Among 8 crystals that contain titanium, which one reaches an elastic constant C13 of 65.79 GPa, within 4.00 GPa? Candidates are calculated one by one with PBEsol in VASP. Here is the volume per atom for each candidate, taken from earlier calculations:

```json
[
  {"candidate": "CsTiTlCl6 (P3m1)", "volume per atom (Å³)": 27.8},
  {"candidate": "Ti2NbAl5 (P4/mmm)", "volume per atom (Å³)": 15.7},
  {"candidate": "TiNbB (P3m1)", "volume per atom (Å³)": 14.0},
  {"candidate": "TiNb2C3 (P-3m1)", "volume per atom (Å³)": 10.7},
  {"candidate": "TiWN (P3m1)", "volume per atom (Å³)": 11.9},
  {"candidate": "TiVGe (P4/nmm)", "volume per atom (Å³)": 14.6},
  {"candidate": "TiCd (P4/nmm)", "volume per atom (Å³)": 18.2},
  {"candidate": "TiCdN2 (I-42d)", "volume per atom (Å³)": 13.7}
]
```

Earlier results for crystals that contain titanium show that those with a larger volume per atom mostly have a lower elastic constant C13, which helps guide the choice.

The first candidate is Ti2NbAl5, and its elastic constant C13 comes out as 70.04 GPa.

Too high. Moving to a larger volume per atom, the next candidate is TiCd at 18.2 Å³, giving 68.22 GPa.

It falls within the tolerance, so the crystal has been found.